This search covers 11 crystals of space group I-4m2 that contain phosphorus. The target is a formation energy of −0.595 eV/atom, within 0.030 eV/atom. We run PBE in SIESTA for one candidate at a time.

The table below lists the known mean atomic mass of each candidate.

| candidate | mean atomic mass (u) |
|---|---|
| Ga3As2P | 65 |
| Al6GaP7 | 32 |
| Ga5AsP4 | 55 |
| In3As2P | 88 |
| Al3PN2 | 23 |
| Al3As2P | 44 |
| In5Sb2P3 | 91 |
| AlIn2AsP2 | 66 |
| YScP2O8 | 27 |
| Al3Ga2In2P7 | 48 |
| Al4GaP5 | 33 |

We use a trend from earlier results. In crystals of space group I-4m2 that contain phosphorus, a higher mean atomic mass usually comes with a higher formation energy.

We start with Ga3As2P. Its formation energy comes out as −0.370 eV/atom. The result is too high, so we go to a lower mean atomic mass. The next candidate is Ga5AsP4 (mean atomic mass 55 u). We get −0.403 eV/atom. The value is above the target. So the next crystal should have a lower mean atomic mass. Al3As2P has 44 u, and it gives −0.546 eV/atom. A straight line through the last two results reaches the target at a mean atomic mass of about 40 u. The nearest remaining candidate is Al4GaP5, with 33 u. We get −0.592 eV/atom. This is the crystal we were looking for.